# Tuning the density of Mg2ZnO3 (P-3m1) by strain along [0001] under uniaxial stress

Using VASP 6.6.1 with PBE, I determine at which strain along [0001] under uniaxial stress the density of Mg2ZnO3 (P-3m1) is 4.628 g/cm³, to within 0.006 g/cm³. The set of settings I can compute is fixed to -3.6, -2.4, -1.2 and 0 %, and no other setting can be checked.

The first run, at −2.4 %, gives 4.645 g/cm³.

The last run left the value too high. Given that stretching a crystal usually lowers its density, the next setting should be −1.2 %. With it I get 4.613 g/cm³. Between −2.4 % and −1.2 % there is no further setting to try, and the target of 4.628 g/cm³ falls between their results. Neither is within the tolerance. Closest: −1.2 %, giving 4.613 g/cm³. Linear estimate for the target: about −1.8 %.